Using LAMMPS 22 Jul 2025 and rigid-ion Morse, we search for the biaxial strain in the (001) plane at which SiGeO4 (I4_1md) reaches a density of 5.187 g/cm³ within 0.007 g/cm³. Calculations are available only at the following settings: -1, -0.5, 0, +0.5 and +1 %.

Starting at 0 %, the calculation yields 5.125 g/cm³. Recall that stretching a crystal usually lowers its density. The value so far being too low, the next run takes −1 %, and the result is 5.191 g/cm³. This is within the tolerance, so the search ends. For exactly 5.187 g/cm³, interpolation between the runs gives about −0.939 %.